We ask at which strain along [0001] under uniaxial stress the volume per atom of TaN (WC type) reaches 11.121 Å³, within 0.020 Å³, and answer with PET-MAD-S 1.6 calculations in UPET 0.3.1. Runs are available at 0, +1.5, +3 and +4.5 % and at no other setting.

The search begins at 0 %, which gives 10.733 Å³.
It is known that stretching a crystal usually gives it more volume. As the present result is too low, the search continues with +3 % and finds 10.993 Å³.
A straight line through the last two runs reaches the target at about +4.5 %. The nearest available setting, +4.5 %, gives 11.125 Å³.
That meets the target of 11.121 Å³ within the tolerance, and the search stops after three runs.

The table that follows summarizes the runs above, ordered as we make them.

\begin{tabular}{lr}
\hline
strain (\%) & volume per atom (Å³) \\
\hline
0 & 10.733 \\
3 & 10.993 \\
4.5 & 11.125 \\
\hline
\end{tabular}